Searching crystals that contain phosphorus for a target elastic constant C44

Goal: an elastic constant C44 of 21 GPa ± 2 GPa among 12 crystals that contain phosphorus. Candidates are calculated one by one (rev-vdW-DF2, VASP).

The table lists the mean nearest-neighbour distance of every candidate, as known from earlier calculations.

| candidate | structure | mean nearest-neighbour distance (Å) |
|---|---|---|
| BP | P-6m2 | 1.8532 |
| P2O3 | Fd-3m | 1.6706 |
| P2Te2Se | R-3m | 2.7244 |
| AlSiPS | P3m1 | 2.3013 |
| InPO3 | R3m | 1.6855 |
| As3P | R-3m | 2.4252 |
| BP | zinc blende | 1.9653 |
| GaBP2 | P-6m2 | 2.0883 |
| Ag2PbPI | P3m1 | 2.6796 |
| B4PN3 | P-6m2 | 1.5752 |
| BP | R3m | 1.8541 |
| BP | P6_3/mmc | 1.8534 |

Earlier results for crystals that contain phosphorus show that those with a larger mean nearest-neighbour distance mostly have a higher elastic constant C44. This guides the choice.

The first candidate is Ag2PbPI, with an elastic constant C44 of 16 GPa. Below the target, so a larger mean nearest-neighbour distance is needed: P2Te2Se, at 2.7244 Å, gives 20 GPa. So this crystal is the one sought.